We want the biaxial strain in the (0001) plane that brings the volume per atom of WMo3N4 (P-3m1) to 10.560 Å³, with a tolerance of 0.030 Å³. To find it, we run calculations with PET-OMat-S in UPET 0.3.1 at several settings. The available settings are limited to 0, +1.5, +3 and +4.5 %.

At 0 %, the first calculation gives 10.129 Å³.

The value so far is too low. Since stretching a crystal usually gives it more volume, the next setting should be +1.5 %. It gives 10.347 Å³.

The last two runs define a straight line that meets the target at around +3.0 %. At +3 %, the closest setting, we get 10.560 Å³.

This meets the target of 10.560 Å³ within the tolerance, which took three runs in all.